The aim is a band gap of 0.667 eV, within 0.070 eV, among 11 crystals that contain indium. Each candidate gets its own r2SCAN calculation in VASP 6.6.1. Structures were relaxed beforehand with PBEsol.

The mean atomic mass of each candidate is already known and is listed below.

| candidate | mean atomic mass (u) |
|---|---|
| GaIn2Bi3 (Imm2) | 154.4 |
| In2Ni2Pd (P3m1) | 90.7 |
| BaInAs (P3m1) | 109.0 |
| Cs2InHgBr6 (P4/mmm) | 106.1 |
| InAu2 (P6_3/mmc) | 169.6 |
| Al2In5As5P2 (R3m) | 76.0 |
| InCo3O6 (R3) | 38.8 |
| InPb2SbO6 (P4/mmm) | 74.7 |
| V2InAgO6 (P4/mmm) | 42.1 |
| In2O3 (Ia-3) | 55.5 |
| AlInBN3 (Cm) | 32.4 |

Guiding the choice: in earlier results for crystals that contain indium, those with a higher mean atomic mass mostly had a smaller band gap.

1. A first calculation on Cs2InHgBr6 returns 0.000 eV.
2. The result lies below the target, so the search moves to a lower mean atomic mass. InPb2SbO6, at 74.7 u, gives 0.979 eV.
3. The linear estimate from the last two results is a mean atomic mass of about 84.7 u. Of the crystals left, In2Ni2Pd, at 90.7 u, is nearest, and it gives 0.000 eV.
4. A linear estimate from the last two results places the target near a mean atomic mass of 79.8 u. The closest remaining candidate is Al2In5As5P2 (76.0 u), which gives 0.732 eV.

This is the crystal we were looking for, so the search stops here.